The task is to find which of 10 crystals of space group P-4m2 has a band gap of 1.89 eV, within 0.09 eV. The band gap is calculated for one candidate at a time with optB88-vdW in SIESTA. Structural relaxation was carried out separately, with PBEsol, before the present calculations.

The mean atomic mass of each candidate, known beforehand, is given in the table below.

| candidate | mean atomic mass (u) |
|---|---|
| ZrHf2SiO8 | 50.4 |
| ZrHfO4 | 55.6 |
| Zr2HfVO8 | 45.0 |
| ZrNbGe2O8 | 38.1 |
| ZrHfSe4 | 97.6 |
| ZrTi2NbO8 | 34.0 |
| Zr2HfNbO8 | 48.5 |
| Hf3TiO8 | 59.3 |
| Zr2HfGeO8 | 46.8 |
| ZrNbSn2O8 | 45.8 |

The choice is guided by a trend seen in earlier results for crystals of space group P-4m2: where the mean atomic mass is higher, the band gap is mostly larger as well. First, Zr2HfNbO8 was calculated, giving 0.00 eV. The value lies below the target. The next calculation was for Hf3TiO8, which has a higher mean atomic mass (59.3 u), and the result was 2.37 eV. A linear estimate from the last two results placed the target at a mean atomic mass of about 57.1 u. The nearest candidate left was ZrHfO4 (55.6 u), which gave 4.21 eV. For ZrHfO4, the result moved in the wrong direction. This shows that the mean atomic mass is not all that matters. The search continues with the remaining candidates. As the value is too high, the search moved to a lower mean atomic mass, choosing ZrHf2SiO8 (50.4 u). The calculation gave 1.92 eV. The result matches the target of 1.89 eV, so this is the crystal that was looked for. The search took four runs.